The question here is at which biaxial strain in the (010) plane the minimum direct gap of Ba3ZrTi2O9 (Pmm2) reaches 2.613 eV, within 0.006 eV. We'll answer it with PBEsol calculations in VASP. Keep in mind that the choices are 0, +1, +2 and +3 %. We can't do a run at any other setting.

At 0 %, the result is 2.494 eV.
Here the first run already used the outermost setting and landed too low. With only one side left to try, we take +2 %, and the result is 2.579 eV.
A linear estimate based on the last two runs says about +2.8 %. The nearest setting we have is +3 %, giving 2.609 eV.
So we're within the tolerance, and that ends the search.